Screening crystals of three elements for a target density

The question is which of 12 crystals of three elements reaches a density of 13.392 g/cm³, within 0.400 g/cm³. We answer it by calculating one candidate after the other with PBEsol in GPAW 26.7.0.

The following table gives the mean atomic mass of all candidates, known before the search begins.

| candidate | structure | mean atomic mass (u) |
|---|---|---|
| Pt4Si3Ge | Cmc2_1 | 117.15 |
| TaMoC2 | P-3m1 | 75.23 |
| VSi3C4 | P3m1 | 22.91 |
| Al2PN | R3m | 24.74 |
| Hf3CN2 | P-3m1 | 95.92 |
| Ir2SiGe | Pmn2_1 | 121.29 |
| LiAlSi | half-Heusler | 20.67 |
| SrPdPt | Imma | 129.71 |
| HfRuN | P3m1 | 97.86 |
| LaCuO3 | R-3c | 50.09 |
| FeHSe2 | Pnma | 53.70 |
| TaSiGe | Fdd2 | 93.89 |

For crystals of three elements, earlier results suggest that mean atomic mass and density mostly rise together. A candidate with a higher mean atomic mass is therefore likely to have a higher density, and we choose accordingly.

We begin with Pt4Si3Ge, for which the calculation gives 12.739 g/cm³. Since we are below the target, we choose a crystal with a higher mean atomic mass. Ir2SiGe, at 121.29 u, gives 13.658 g/cm³. The search is finished, since this crystal comes close enough to 13.392 g/cm³. It took two runs.